CuHgSBr (Pmma): biaxial strain in the (100) plane required for a target density

The biaxial strain in the (100) plane is sought at which CuHgSBr (Pmma) has a density of 6.152 g/cm³, within 0.006 g/cm³, using calculations with PBE in GPAW. No settings other than 0, +1, +2 and +3 % were accessible to the calculations.

The initial run at 0 % yields 6.194 g/cm³.
It is known that stretching a crystal usually lowers its density. As the current value is too high, the next run uses +1 % and gives 6.152 g/cm³.
The search thus ends after two runs, the target of 6.152 g/cm³ being met within the tolerance.